We looked for the pressure that brings the lattice parameter a of Zr2HfO6 (I4/mmm) to 3.544 Å (tolerance 0.003 Å), calculating with PBEsol in VASP 6.6.1. We can carry out calculations at 0, 3, 6 and 12 GPa, and at no other settings.

The run at 0 GPa comes out at 3.572 Å. So far the result is too high, and pressure usually shortens the lattice parameters. That points to 6 GPa, which gives 3.546 Å. That falls within the tolerance, which ends the search after two runs.